Reaching a wanted volume per atom in Ba2CaOsO6 (Fm-3m) by adjusting the biaxial strain in the (111) plane

For Ba2CaOsO6 (Fm-3m), we look for the biaxial strain in the (111) plane that brings the volume per atom to 14.95 Å³, allowing a deviation of 0.02 Å³, and we do so by running PET-OMat-S calculations in UPET 0.3.1. In answering this, we are restricted to the settings at which a run can be made, namely -1, -0.5, 0, +0.5 and +1 %.

The first run, at 0 %, gives 15.12 Å³. So far the result is too high. Physics tells us that stretching a crystal usually gives it more volume, and following that hint we move to −0.5 %, where the value comes out at 15.03 Å³. A straight line through the last two runs reaches the target at about −0.94 %. The nearest available setting is −1 %, which gives 14.95 Å³. This meets the target of 14.95 Å³ within the tolerance, which brings the search to an end.